**Finding the share of Ga replaced by Al that gives Ga4SbAs2P (P-42m) the wanted band gap**

This page tracks a search: what share of Ga replaced by Al brings the band gap of Ga4SbAs2P (P-42m) to 0.93 eV, to within 0.02 eV? The calculations use HSE06+D3(BJ)-ATM in the unnamed code. We take the structures from an earlier relaxation with PBE. We pick the answer from 25, 50, 75 and 100 %, because those are the only settings we can run.

The first run, at 75 %, gives 1.18 eV. This is too high, and one run does not show which way to go, so we try 100 % next. It gives 1.24 eV. Since that step goes the wrong way, we try 25 %, on the other side, which gives 0.94 eV. The result falls within the tolerance, and we stop after three runs.

The table below lists every run described above, in the order we made them.

| share replaced (%) | band gap (eV) |
|---|---|
| 75 | 1.18 |
| 100 | 1.24 |
| 25 | 0.94 |